Search over pressure for a chosen mean nearest-neighbour distance of SnSeS (P3m1)

Calculations with LDA in CP2K 2026.2 were used to find at which pressure the mean nearest-neighbour distance of SnSeS (P3m1) came to 2.608 Å, within 0.001 Å. Only the settings 0, 0.5, 1 and 1.5 GPa were open to calculation.

At 0 GPa, the starting point, the result was 2.617 Å. It was known that pressure usually brings the atoms closer together. As the value was too high, 0.5 GPa was chosen next, and it gave 2.614 Å. The straight line through the two most recent results crossed the target near 1.50 GPa. At 1.5 GPa, the nearest available setting, the result was 2.609 Å. This was within the tolerance, and the search ended.

The table below gives every run described above, in the order of execution.

```
pressure (GPa)	mean nearest-neighbour distance (Å)
0	2.617
0.5	2.614
1.5	2.609
```